# Selection of a crystal by change in volume per atom from bromine-doped crystals

The aim is to find which of 8 bromine-doped crystals has a change in volume per atom of 0.274 %, within 0.040 %. The change in volume per atom is calculated with CHGNet 0.3.0+D3(BJ) in the chgnet package, one candidate at a time.

From earlier calculations, the candidates have the following distances to the site's neighbours.

| candidate | crystal structure | defect | mean distance to neighbours (Å) |
|---|---|---|---|
| HfSnSe4 | P-3m1 | Br-doped, cell of 24 atoms | 2.919 |
| ZrHfSe2S2 | P3m1 | Br-doped, cell of 24 atoms | 2.764 |
| Sn4Se5S3 | Cm | Br-doped, cell of 24 atoms | 2.890 |
| Al2SeS | P-6m2 | Br-doped, cell of 32 atoms | 2.541 |
| LiI | wurtzite | Br-doped, cell of 36 atoms | 2.488 |
| Hg6TeSe3S2 | P3m1 | Br-doped, cell of 48 atoms | 2.881 |
| AlS | P6_3mc | Br-doped, cell of 48 atoms | 2.499 |
| BaClF | P4/nmm | Br-doped, cell of 24 atoms | 3.365 |

Earlier results for bromine-doped crystals show that those with a larger distance to the site's neighbours mostly have a larger change in volume per atom, which guides the choice. First, Br-doped Hg6TeSe3S2 is calculated: 0.763 %. The result is too high. Next is Br-doped Al2SeS, whose distance to the site's neighbours is smaller (2.541 Å), giving 0.273 %. The result meets the target of 0.274 % within tolerance, and the search ends with this crystal after two runs.